For NiWO4 (P2/c), which strain along [100] under uniaxial stress gives a volume per atom of 10.96 Å³, within 0.01 Å³? We answer this with calculations in VASP 6.6.1, using PBE. Calculations can be run only at the following settings: -2.4, -1.2, 0, +1.2 and +2.4 %.

Starting at +2.4 %, we obtain 11.01 Å³. So far the result is too high. Given that stretching a crystal usually gives it more volume, the setting on the side indicated is 0 %, and it yields 10.91 Å³. From the last two runs, a linear estimate places the target near +1.2 %. The run at +1.2 %, the nearest available, yields 10.96 Å³. The value lies inside the tolerance, so the search finishes with three runs.